Task: find which of 11 crystals that contain zinc had a maximum zone-centre phonon frequency without LO shift of 323 cm⁻¹, within 20 cm⁻¹. The maximum zone-centre phonon frequency without LO shift was calculated with PBEsol in the unnamed plane-wave code, one candidate at a time.

For each candidate the volume per atom had been calculated before. The table gives these values.

| candidate | structure | volume per atom (Å³) |
|---|---|---|
| ZnCu2PbS4 | I-42m | 20.2 |
| Zn2CdSe3 | Imm2 | 24.1 |
| ZnGaAuSe3 | Cm | 23.6 |
| ZnAg2SiSe4 | I-4 | 23.5 |
| Zn2CdO3 | Imm2 | 13.0 |
| Zn5TeSe2S2 | Imm2 | 22.1 |
| CaZn3Ga | I4mm | 18.3 |
| HfZn2SiO6 | R3 | 9.9 |
| ZnCr2O4 | I4_1/amd | 10.1 |
| TiZn2 | cubic Laves | 14.4 |
| ZnCuO2 | P-4m2 | 11.5 |

Earlier results for crystals that contain zinc showed that those with a larger volume per atom mostly had a lower maximum zone-centre phonon frequency without LO shift. This guided the choice of candidates.

Started with HfZn2SiO6, which gave 789 cm⁻¹.

Too high, so a crystal with a larger volume per atom was taken next: ZnGaAuSe3 (volume per atom 23.6 Å³). It gave 258 cm⁻¹.

A linear estimate gave a volume per atom of about 21.9 Å³ for the target. Among the remaining crystals, Zn5TeSe2S2 (22.1 Å³) came nearest. It gave 302 cm⁻¹.

A straight line through the last two results put the target at a volume per atom of about 21.4 Å³. Of those left, ZnCu2PbS4 came nearest (20.2 Å³) and gave 316 cm⁻¹.

That matched the target of 323 cm⁻¹ within the tolerance, and the search among crystals stopped here.